Which pressure gives Si3N4 (P6_3/m) a band gap of 4.42 eV, within 0.01 eV? We address this with PBE calculations in GPAW. The crystal structures were relaxed beforehand with PBEsol. Calculations are available only at 0, 5, 10 and 20 GPa.

The first run, at 0 GPa, gives 4.19 eV. A value that is too low results from the first, extreme setting. Only the settings on one side stay in play. 5 GPa follows and gives 4.26 eV. The last two runs define a straight line. This line meets the target at about 16.4 GPa. We use 20 GPa, the nearest available setting, and obtain 4.42 eV. With this result inside the tolerance, the search stops.